The electron affinity of LiC (Immm) is to be brought to 3.10 eV, within 0.01 eV, by choice of the thickness of a film with (100) faces. Runs at several settings are calculated with LDA in GPAW. Prior to these calculations, the structures were relaxed with r2SCAN. The runs are restricted to 5.4, 7.3, 9.1 and 10.9 Å.

At 5.4 Å, a value of 2.88 eV is found in the first run.

Too low a value was returned by the first run, made at an extreme setting. This left settings on a single side, of which 7.3 Å was taken next. It gave 2.89 eV.

The value moved toward the target without reaching it. Going further, to 10.9 Å, gives 3.10 eV.

Since the tolerance is satisfied, the search stops at this point, after three runs.